Picking a crystal by its mean nearest-neighbour distance from crystals that contain oxygen

One of 10 crystals that contain oxygen is wanted whose mean nearest-neighbour distance is 1.98 Å within 0.02 Å. The mean nearest-neighbour distance comes from PET-OMat-S runs in UPET, one crystal per run. The candidates and their known mean atomic mass:

| candidate | structure | mean atomic mass (u) |
|---|---|---|
| CeO2 | I4_1/amd | 57.37 |
| KTaO3 | R3m | 53.61 |
| SrCaCu2O4 | P4/mmm | 39.85 |
| MgCd4O5 | I-4m2 | 55.39 |
| La2MoN2O2 | P-6m2 | 61.97 |
| AlHO2 | Pa-3 | 15.00 |
| SrZnO2 | P4/mmm | 46.25 |
| Na2CO3 | C2/m | 17.66 |
| La2TeO2 | I4/mmm | 87.48 |
| Li2VZnO4 | P-6m2 | 24.27 |

Guide for the choice: in earlier results for crystals that contain oxygen, the mean nearest-neighbour distance was mostly larger where the mean atomic mass was higher. Starting with Na2CO3, the mean nearest-neighbour distance comes out at 1.69 Å. The result is below the target. We move to a higher mean atomic mass and take SrCaCu2O4 (39.85 u), which gives 2.11 Å. Too high, so next comes a crystal with a lower mean atomic mass: Li2VZnO4, at 24.27 u. It gives 1.93 Å. The search for the target of 1.98 Å ends without a result. Based on the results and the guiding rule, the mean atomic mass should be between 24.27 u and 39.85 u. None of the untried candidates has a value there. The best result was 1.93 Å, for Li2VZnO4.